**Selecting one of the crystals of space group C2/m that contain sulfur by Young's modulus**

Which of 8 crystals of space group C2/m that contain sulfur has a Young's modulus of 64.96 GPa, within 0.60 GPa? To answer this, candidates are calculated one after another using PBE+D3(BJ) in VASP 6.6.1. The candidates and their formation energy, as obtained in earlier calculations, are tabulated below.

\begin{tabular}{lr}
\hline
candidate & formation energy (eV/atom) \\
\hline
ZrHf4S10 & -1.689 \\
ZrHf2S6 & -1.684 \\
As2S3 & -0.201 \\
PtSnS4 & -0.507 \\
ZrHfSn2Se4S4 & -0.896 \\
GeSeS & -0.239 \\
ZrHf2Se2S4 & -1.564 \\
Zr3Se4S2 & -1.447 \\
\hline
\end{tabular}

Among crystals of space group C2/m that contain sulfur, a higher formation energy has mostly gone with a lower Young's modulus in earlier results. This trend is used to choose which candidate to try. The search starts with ZrHf4S10, which gives 69.06 GPa. With the value above the target, a candidate with a higher formation energy is needed, and Zr3Se4S2 (-1.447 eV/atom) gives 64.24 GPa. A straight line through the two most recent results gives an estimated formation energy of -1.483 eV/atom for the target. ZrHf2Se2S4, whose formation energy of -1.564 eV/atom is the nearest available, gives 65.35 GPa. This is the crystal that was sought, and the search ends here.